We search 15 crystals that contain rubidium for a minimum direct gap of 3.052 eV, within 0.300 eV. The calculations use HSE06@PBE in GPAW. One candidate is done at a time. The crystal structures were relaxed beforehand with a different method, PBE. The mean atomic mass is known for all of them. It is listed below.

```
candidate,structure,mean atomic mass (u)
Rb2SnF6,P-3,45
Rb3Ta2NbO9,P-3m1,57
RbHgF3,cubic perovskite,69
RbGeI3,cubic perovskite,108
RbAu,CsCl type,141
Rb3NaMg4F12,Im-3m,30
Cs3RbCl4,Cmmm,78
Rb2HfF6,P-3m1,51
Rb3NbSe4,I-42m,83
Rb2TaNbO6,P4/mmm,54
Rb2TeCl6,Fm-3m,57
RbHg2BO3F2,R32,65
Rb4SeS4,P-43m,61
CsRb3H2Br2,I4/mmm,69
RbPb2PBr2,P-6m2,115
```

In crystals that contain rubidium, the minimum direct gap is mostly smaller where the mean atomic mass is higher. Earlier results show this, and we use it to choose.

1. The first candidate is Rb3NaMg4F12. Its minimum direct gap comes out at 8.858 eV.
2. The result is above the target. So the next pick is RbGeI3, with a higher mean atomic mass of 108 u. It gives 1.130 eV.
3. Linear estimate from the last two results: a mean atomic mass of about 89 u. The nearest remaining candidate is Rb3NbSe4 (83 u). Result: 3.145 eV.

This crystal matches the target 3.052 eV. The search stops after three runs.